Pressure and the density of VSi5C6 (P-4m2)

At which pressure does the density of VSi5C6 (P-4m2) reach 3.62 g/cm³, within 0.01 g/cm³? Calculations with PBEsol in Quantum ESPRESSO answer this. The calculations can be done at 0, 2.5, 5, 7.5 and 10 GPa only.

First, a run at 0 GPa. It gives 3.47 g/cm³. The current result is too low. Because pressure raises the density, the search turned to 5 GPa, which gave 3.55 g/cm³. The last two runs define a straight line. It meets the target near 9.4 GPa. The nearest setting we can use is 10 GPa, which gives 3.62 g/cm³. This is close enough to the target of 3.62 g/cm³. The search stops here.

Each run is listed in the table below, in sequence.

\begin{tabular}{lr}
\hline
pressure (GPa) & density (g/cm³) \\
\hline
0 & 3.47 \\
5 & 3.55 \\
10 & 3.62 \\
\hline
\end{tabular}